We want to find the biaxial strain in the (001) plane at which Si2N2O (Cmc2_1) has a density of 2.829 g/cm³, within 0.008 g/cm³. The runs are done with r2SCAN, using the unnamed plane-wave code. It is worth stating the constraint explicitly: the only settings available for runs are -2.4, -1.6, -0.8 and 0 %.

The first calculation is done at 0 %. It gives 2.803 g/cm³. The value so far is too low. Since stretching a crystal usually lowers its density, the next setting should lie on the side this indicates, and so we take -0.8 %, which gives 2.844 g/cm³. Here the search ends without a match. The settings -0.8 % and 0 % are neighbours, and the target of 2.829 g/cm³ falls between their results, but neither result lies within the tolerance. The closer of the two is -0.8 %, at 2.844 g/cm³. A straight line between the two results would reach the target at about -0.51 %.